**Locating a target mean nearest-neighbour distance among crystals of space group Cm that contain antimony**

One candidate at a time, the mean nearest-neighbour distance of 12 crystals of space group Cm that contain antimony is calculated with LDA in VASP until one lies within 0.0100 Å of 2.6551 Å.

The following table gives the mean atomic mass of each candidate, which is already known.

```
candidate       mean atomic mass (u)
Ge2Sb2Se2S3                     71.4
Cs2Hg2Sb2Se3S3                 103.6
Al3In3Sb5P                      88.8
Ge2Sb2SeS4                      66.2
AlInSbP                         73.6
AlGa2InSb4                      96.0
Sc5SbTe5Se4                     86.7
Cs2Hg2Sb2SeS5                   95.8
BiSb3Te4S2                     114.9
Al4Ni8BiSb3                     72.0
GaInSb2                        107.0
Bi3SbTe4S2                     132.3
```

Guiding the choice is a trend seen in earlier results for crystals of space group Cm that contain antimony, where a higher mean atomic mass mostly goes with a larger mean nearest-neighbour distance.

The search opens with Cs2Hg2Sb2Se3S3, which gives 2.7182 Å.

With the result too high, Cs2Hg2Sb2SeS5 is chosen for its lower mean atomic mass of 95.8 u. It yields 2.6622 Å.

That value lies close enough to 2.6551 Å, and this crystal ends the search after two runs.